The goal is a volume per atom of 16.965 Å³ for LaGdRu4Si4 (Cmmm), give or take 0.010 Å³. The question is what biaxial strain in the (010) plane gets there. We use PBEsol calculations in VASP to find out. Runs were possible at a fixed set of settings only. These were -0.5, 0, +0.5 and +1 %.

We start at 0 %. The result is 16.873 Å³. The current value is too low. Here the physics helps, since stretching a crystal usually gives it more volume. The next setting is therefore +1 %. It gives 17.069 Å³. A straight line through the last two runs hits the target at about +0.47 %. The nearest available setting is +0.5 %. It gives 16.970 Å³. That meets the target of 16.965 Å³, so the search is over.